### Search among crystals of space group I-4 for a specified lattice parameter c

This section searches 9 crystals of space group I-4 for one with a lattice parameter c of 10.887 Å within 0.060 Å. Each candidate's lattice parameter c is calculated in turn with BEEF-vdW, using VASP.

The mean atomic mass is already known for every candidate and is listed below.

| candidate | mean atomic mass (u) |
|---|---|
| ZrAlAgTe4 | 105.21 |
| MgCuAgSiSe4 | 67.46 |
| HfTiGe2O8 | 41.63 |
| AlAgSnTe4 | 109.14 |
| MgCdGe2P4 | 50.73 |
| Hg2GeSnP4 | 89.55 |
| MgCdSi2P4 | 39.60 |
| Cu2ZnSnS4 | 54.93 |
| TiAlAgTe4 | 99.02 |

In earlier work on crystals of space group I-4, those with a higher mean atomic mass were mostly found to have a larger lattice parameter c. Candidates are picked with this in mind. A first calculation, for MgCuAgSiSe4, returns 11.582 Å. Since the result is above the target, MgCdSi2P4 is chosen next for its lower mean atomic mass of 39.60 u. Its result is 10.418 Å. Drawing a straight line through the two latest results gives a mean atomic mass of about 50.83 u. MgCdGe2P4, with 50.73 u, is the nearest of those remaining and gives 10.879 Å. This meets the target of 10.887 Å to within tolerance, and the search among the crystals ends.